## Screening films with (010) faces that contain nitrogen by band gap

This page tracks a search among 8 films with (010) faces that contain nitrogen. The goal is a band gap of 1.7 eV, give or take 0.1 eV. Candidates are calculated one by one with PBEsol in the unnamed plane-wave code.

The table below shows the mean nearest-neighbour distance for each candidate. These values come from earlier calculations.

| candidate | crystal structure | film | mean nearest-neighbour distance (Å) |
|---|---|---|---|
| YScN2(010) | C2/m | 8.3 Å | 2.18 |
| Y2ScInN4(010) | C2/m | 6.7 Å | 2.14 |
| Ti3NbCN3(010) | Cm | 4.5 Å | 2.06 |
| Sc4AlGaN6(010) | C2/m | 13.8 Å | 2.10 |
| SrTaNO2(010) | Pmc2_1 | 11.5 Å | 2.03 |
| SrN6(010) | Fddd | 14.4 Å | 1.38 |
| Ta2WMoN4(010) | Cm | 6.1 Å | 1.95 |
| TiNbCN(010) | C2/m | 6.1 Å | 2.04 |

Among films with (010) faces that contain nitrogen, a larger mean nearest-neighbour distance mostly goes with a smaller band gap. This comes from earlier results. It helps us pick the next candidate.

The search begins with SrN6(010), which gives 3.3 eV. This is too high. So we pick a crystal with a larger mean nearest-neighbour distance: SrTaNO2(010), at 2.03 Å. It gives 1.9 eV. The result is above the target. The next candidate should have a larger mean nearest-neighbour distance. We take Ti3NbCN3(010), whose mean nearest-neighbour distance is 2.06 Å, and get 0.0 eV. Below target. The next choice is TiNbCN(010), with a smaller mean nearest-neighbour distance of 2.04 Å. Its result is 0.0 eV. Status: finished, no crystal found. From the results and the search rule, the wanted crystal would need a mean nearest-neighbour distance from 2.03 Å to 2.04 Å. No remaining candidate has a mean nearest-neighbour distance in that span. The closest value was the one for SrTaNO2(010), at 1.9 eV.